## Adjusting share of Ru replaced by Fe to reach a chosen mean nearest-neighbour distance in ZnRu2Ge (P4/mmm)

Goal: a mean nearest-neighbour distance of 2.5280 Å (within 0.0060 Å) for ZnRu2Ge (P4/mmm), to be reached by adjusting the share of Ru replaced by Fe. All runs used PBE in VASP 6.6.1. Settings available for the runs: 0, 25, 50, 75 and 100 %. Nothing in between could be run.

A first calculation at 25 % gave 2.5651 Å.

Since the value was too high and one run gave no direction, the next run was placed at 0 %. Result: 2.6000 Å.

A straight line through the last two runs reached the target at about 52 %. The nearest available setting was 50 %, which gave 2.5300 Å.

The result lay within the tolerance, so the search stopped there.